At which pressure does the Fermi velocity of CoPd (R-3m) reach 3.636 ×10⁵ m/s, within 0.010 ×10⁵ m/s? This section answers the question with PBEsol calculations in GPAW. Calculations are available only at 0, 3, 6, 9 and 12 GPa.

At 0 GPa, the starting point, the value is 3.582 ×10⁵ m/s. A value that is too low at the extreme setting of the range leaves only one direction open. The search continued with 3 GPa and obtained 3.636 ×10⁵ m/s. The result is close enough to 3.636 ×10⁵ m/s to lie within the tolerance, so the search stops here.